Which biaxial strain in the (0001) plane brings the effective electron mass of Zr3Ti2Pb5O15 (R3m) to 0.723 mₑ, within 0.003 mₑ? LDA calculations in CP2K give the answer. The structures were relaxed beforehand with PBE, a different method. We can run at -2.4, 0, +1.2 and +2.4 % only.

The search starts at 0 %, which gives 0.754 mₑ. The result is too high. To find the direction, a second run is made at +1.2 %, which gives 0.722 mₑ. With this result inside the tolerance, the search is complete. An interpolation between runs gives about +1.16 % for exactly 0.723 mₑ.